**Matching a required elastic constant C12 within crystals of space group P3m1**

The search covers 11 crystals of space group P3m1. Target: an elastic constant C12 of 94.1 GPa, tolerance 4.0 GPa. Each candidate is calculated separately with PET-OMat-S in UPET 0.3.1.

Candidate volumes per atom from earlier calculations are tabulated below.

| candidate | volume per atom (Å³) |
|---|---|
| Al4AsP3 | 21.51 |
| Hf4PtSnC4 | 17.70 |
| AlIn2As3 | 27.50 |
| GaBPN | 12.05 |
| AlIn2Sb3 | 34.33 |
| Al3Ga3BiAs5 | 25.17 |
| ZrCr3CN3 | 9.34 |
| AlIn2P3 | 24.45 |
| Zn8Se3S5 | 21.45 |
| Ta3Mo3C4 | 12.33 |
| TiTa2AlCo8 | 12.31 |

Within crystals of space group P3m1, earlier results link a larger volume per atom to a lower elastic constant C12 in most cases. The selection relies on this.

Candidate 1: TiTa2AlCo8. Result: 143.8 GPa.

Since the value exceeds the target, Zn8Se3S5 is chosen next for its larger volume per atom of 21.45 Å³. Result: 46.2 GPa.

A straight line through the last two results places the target at a volume per atom of about 16.96 Å³. Of the remaining candidates, Hf4PtSnC4 is nearest, at 17.70 Å³, and gives 94.9 GPa.

This crystal is the one sought. The search is complete.